Density across crystals of space group P4/nmm and choice of a crystal with the wanted value

Here the question is which of 11 crystals of space group P4/nmm reaches a density of 5.273 g/cm³ within 0.300 g/cm³, answered by calculating one candidate at a time with PBE in SIESTA 5.4.2. For each candidate, the known mean atomic mass is given in the following table.

```
candidate  mean atomic mass (u)
ZrAl2Cu                    52.2
TiAu                      122.4
MoO3                       36.0
SrClF                      47.4
HfCd                      145.4
LaZnSbS                    89.5
TiCu                       55.7
LaAgSb2                   122.6
LiScC2                     19.0
TiAg                       77.9
ZrCuSi2                    52.7
```

Earlier results for crystals of space group P4/nmm show that those with a higher mean atomic mass mostly have a higher density. This trend guided the choice of candidates. First in line is TiAu, yielding 11.791 g/cm³. As the value is above the target, MoO3 is chosen next for its lower mean atomic mass of 36.0 u, and it gives 4.046 g/cm³. A linear estimate from the last two results places the target near a mean atomic mass of 49.7 u, so SrClF, at 47.4 u the closest among those left, is calculated next. It yields 3.906 g/cm³. Against the expectation from the mean atomic mass, SrClF moves the result away from the target, showing that other factors matter as well. Since the value falls short, a candidate with a higher mean atomic mass comes next. That is TiCu (55.7 u), which gives 6.430 g/cm³. Next, ZrAl2Cu is chosen, since its mean atomic mass of 52.2 u lies nearest to 51.9 u, where a straight line through the last two results meets the target. It gives 5.149 g/cm³. Hence this crystal is the one being looked for, and no further candidates need to be examined.